We search among 11 crystals of four elements for one with a Debye temperature of 238.9 K. A difference of 10.0 K is allowed. Each candidate is calculated in turn with SevenNet-l3i5+D3(BJ) in SevenNet 0.13.0.

For each candidate, earlier calculations provide the mean nearest-neighbour distance. The following table collects them.

| candidate | structure | mean nearest-neighbour distance (Å) |
|---|---|---|
| Sc2AlGaS6 | Cm | 2.38 |
| Y2HfTiO7 | Imma | 2.06 |
| Sr2HfTiO6 | P4mm | 2.10 |
| Ba3SrCl4F4 | I4mm | 2.76 |
| InCdAgSe3 | Cc | 2.60 |
| In2Cu2Se3S | C2 | 2.38 |
| ZnGaTlO4 | R3m | 2.02 |
| Mg8TeSeS6 | Cm | 2.46 |
| In4SbAs2P | Amm2 | 2.62 |
| CeCuSnH | P-3m1 | 2.17 |
| BaSr3Cl4F4 | I4mm | 2.71 |

The mean nearest-neighbour distance helps us here. In earlier results for crystals of four elements, crystals with a larger mean nearest-neighbour distance mostly had a lower Debye temperature.

The search begins with Sc2AlGaS6, which gives 370.7 K. The value is above the target. Next comes BaSr3Cl4F4, whose mean nearest-neighbour distance is larger at 2.71 Å. The result is 281.0 K. Too high. We need a larger mean nearest-neighbour distance, so we take Ba3SrCl4F4 (2.76 Å). It gives 238.6 K. This is the crystal we want. It took three runs to find it.